This search looks for a crystal among 10 crystals that contain magnesium whose band gap comes to 3.9 eV, to within 0.1 eV. Each is calculated in turn with LDA (VWN) in FLEUR. Structures were relaxed beforehand with PBEsol.

Known mean atomic mass for each candidate:

```
candidate   structure  mean atomic mass (u)
Mg2HgO3         P-3m1                    50
Mg4SiGeO8       F-43m                    23
MgCdAg2       Heusler                    88
Mg3PbSe2S2       Cmmm                    63
NaMg14Ta        P-6m2                    34
Mg3As2          P-3m1                    45
ErMg        CsCl type                    96
MgTe         wurtzite                    76
MgCd2F6         P-3m1                    40
Mg2Au3          P-3m1                   128
```

Among crystals that contain magnesium, earlier results link a higher mean atomic mass to a smaller band gap in most cases. The search uses this to pick the next candidate.

First candidate: MgCdAg2. Band gap: 0.0 eV. The result is below target, so Mg4SiGeO8, with a lower mean atomic mass of 23 u, is next. It gives 3.9 eV. Match found after two runs: this is the crystal that was sought.